This search looked for the biaxial strain in the (010) plane that brought the mean nearest-neighbour distance of In4Ag5Sn (Cm) to 2.878 Å, within 0.003 Å, using PBEsol calculations in VASP. No runs were possible at settings other than -2, -1, 0, +1 and +2 %.

The search began at 0 %, which gave 2.861 Å. At this point the result was too low. It is known that stretching a crystal usually moves its atoms apart, so the search moved to +1 %. This gave 2.878 Å. This met the target within the tolerance. In all, two runs were made.